### The thickness of a film with (11-20) faces at which MgZnO2 (R3m) reaches a given band gap

At which thickness of a film with (11-20) faces does the band gap of MgZnO2 (R3m) reach 1.889 eV, within 0.008 eV? Calculations with PBE in VASP answer this. For this question the available settings are 4.9, 6.5, 8.2 and 9.8 Å, and the answer must be drawn from among them.

At 6.5 Å, the starting point, the result is 2.007 eV. This is too high, and a single run does not tell us in which direction to move, so a second run is made at 4.9 Å. It gives 2.011 eV.

The result moved away from the target, so the next run lies on the opposite side, at 9.8 Å. It gives 1.843 eV. Since the target falls between the results at 6.5 Å and 9.8 Å, we choose 8.2 Å, which lies between them, and obtain 1.886 eV. That is within the tolerance, and the search stops here.